For Mg3Cd2O5 (Immm), the biaxial strain in the (001) plane that gives a mean nearest-neighbour distance of 2.161 Å, within 0.002 Å, is sought with LDA calculations in CP2K 2026.2. Runs can be made at 0, +1, +2 and +3 % and at no other settings.

Run one: 0 %, with 2.130 Å.

So far the result is too low, and stretching a crystal usually moves its atoms apart. The search therefore moves to +1 %: 2.140 Å.

The last two runs, joined by a straight line, point to about +3.1 %. +3 % is the closest available and gives 2.161 Å.

That is close enough to 2.161 Å, within tolerance, so no further run is made.

The runs above, in sequence:

```json
[
  {"strain (%)": 0, "mean nearest-neighbour distance (Å)": 2.130},
  {"strain (%)": 1, "mean nearest-neighbour distance (Å)": 2.140},
  {"strain (%)": 3, "mean nearest-neighbour distance (Å)": 2.161}
]
```